# Searching tin-doped crystals that contain oxygen for a target maximum gap near the Fermi level

Among 10 tin-doped crystals that contain oxygen, I wanted one with a maximum gap near the Fermi level of 1.009 eV, to within 0.090 eV. The maximum gap near the Fermi level was calculated with PBEsol in the unnamed code for one candidate at a time. The distance to the site's neighbours of each candidate is already known from earlier calculations, and I list it in the table below.

```json
[
  {"candidate": "MgZn4O5", "crystal structure": "C2/m", "defect": "Sn-doped, cell of 30 atoms", "mean distance to neighbours (Å)": 2.325},
  {"candidate": "LuGaO3", "crystal structure": "P6_3cm", "defect": "Sn-doped, cell of 30 atoms", "mean distance to neighbours (Å)": 2.251},
  {"candidate": "YScAlInO6", "crystal structure": "R3", "defect": "Sn-doped, cell of 40 atoms", "mean distance to neighbours (Å)": 2.067},
  {"candidate": "AlAsN2O", "crystal structure": "Cc", "defect": "Sn-doped, cell of 30 atoms", "mean distance to neighbours (Å)": 2.117},
  {"candidate": "La2Ti2O7", "crystal structure": "Fd-3m", "defect": "Sn-doped, cell of 44 atoms", "mean distance to neighbours (Å)": 2.074},
  {"candidate": "PbSb2O6", "crystal structure": "P-31m", "defect": "Sn-doped, cell of 54 atoms", "mean distance to neighbours (Å)": 2.074},
  {"candidate": "Zn3GaInO6", "crystal structure": "R3m", "defect": "Sn-doped, cell of 44 atoms", "mean distance to neighbours (Å)": 2.121},
  {"candidate": "ScInCu2O4", "crystal structure": "P-3m1", "defect": "Sn-doped, −1% biaxial strain in the (0001) plane, cell of 32 atoms", "mean distance to neighbours (Å)": 2.115},
  {"candidate": "TiZnO3", "crystal structure": "R-3", "defect": "Sn-doped, cell of 40 atoms", "mean distance to neighbours (Å)": 2.072},
  {"candidate": "AlGaCu2O4", "crystal structure": "C2/m", "defect": "Sn-doped, +2.4% biaxial strain in the (10-10) plane, cell of 32 atoms", "mean distance to neighbours (Å)": 2.100}
]
```

I chose the next candidate using a trend from earlier results for tin-doped crystals that contain oxygen: where the distance to the site's neighbours is larger, the maximum gap near the Fermi level is mostly smaller.

For Sn-doped TiZnO3, the first one I calculated, the maximum gap near the Fermi level is 3.090 eV. To bring the value down I chose Sn-doped LuGaO3, with a larger distance to the site's neighbours (2.251 Å). It gives 2.099 eV. Since the result is above the target, I picked Sn-doped MgZn4O5, with a larger distance to the site's neighbours of 2.325 Å. Its result is 1.064 eV. Sn-doped MgZn4O5 meets the target with 1.064 eV, after three runs.